The aim is to identify, among 14 crystals that contain nickel, a crystal with a density of 9.16 g/cm³ within 0.20 g/cm³, calculating the density of one candidate after another with LDA in VASP 6.6.1.

The candidates are listed below together with their known mean atomic mass.

```
candidate   structure  mean atomic mass (u)
Ti2NiRuSi2       R-3m                  51.9
NiPtSi2          P4mm                  77.5
TiNi2Pt       Heusler                  90.1
NiRu2       CdI2 type                  86.9
NiCu             Cmmm                  61.1
Ni2PtIrSi2       P3m1                  93.5
ZnNi2Ge       Heusler                  63.8
Fe3NiAu4         P2/m                 126.8
Ni3Pt            Pmmm                  92.8
InNi3            Pmmm                  72.7
NiPtSiGe       Pmn2_1                  88.6
NiIrSiGe       Pmc2_1                  87.9
Ni3PtGe4       Pmc2_1                  82.7
TaNiGe         P6_3mc                 104.1
```

Among crystals that contain nickel, a higher mean atomic mass has generally gone together with a higher density in earlier results, which helps to decide which candidate to try.

The first candidate is Ni2PtIrSi2, with a calculated density of 12.19 g/cm³. To bring the result down, a crystal with a lower mean atomic mass is needed, and ZnNi2Ge, with a mean atomic mass of 63.8 u, gives 9.27 g/cm³. This meets the target of 9.16 g/cm³ within the tolerance, so this crystal is the match, after two runs.